Here we search among 12 crystals that contain zinc for a crystal with a band gap of 1.303 eV, give or take 0.090 eV. Each candidate is calculated separately with LDA in GPAW. For each candidate the mean atomic mass is known in advance, as the following table shows.

```
candidate,mean atomic mass (u)
ZnHg3Se4 (P-43m),122.88
Zn3CdS4 (Cm),54.60
ZnSiCS (P3m1),34.38
Zn2In2S5 (P-3m1),57.86
MgZn2CdO4 (Pmm2),41.43
Mg2ZnSeS2 (Cm),42.85
ZnCu2SiTe4 (I-42m),91.37
ZnSnN2 (R3m),53.03
ZnBeSe2 (R3m),58.08
Zn8SiGe2Sn (I4/mmm),67.92
MgZn3O4 (Amm2),35.56
HfZn (CsCl type),121.94
```

For crystals that contain zinc, earlier results suggest that a higher mean atomic mass usually goes together with a smaller band gap. This gives us a useful hint about which candidate to try next.

To get started, we calculate Zn8SiGe2Sn and obtain 0.000 eV. To bring the value up toward the target, we pick a crystal with a lower mean atomic mass, namely ZnSiCS with 34.38 u. It yields 1.294 eV. That is close enough to 1.303 eV, which makes this crystal the one we wanted. We needed two runs to find it.